Goal: find the pressure at which the mean nearest-neighbour distance of Si (P6_3/mmc) reaches 2.3021 Å, within 0.0030 Å. We run PBE calculations in VASP. The only settings we can calculate are 0, 2, 4 and 8 GPa.

First run at 0 GPa: 2.3629 Å. So far the value is too high, and pressure usually brings the atoms closer together. This points to 2 GPa as the next setting. It gives 2.3462 Å. The linear estimate from the last two runs points to 7.3 GPa. We run at 8 GPa, the closest setting we have, and get 2.3039 Å. The result falls within the tolerance, and the search ends.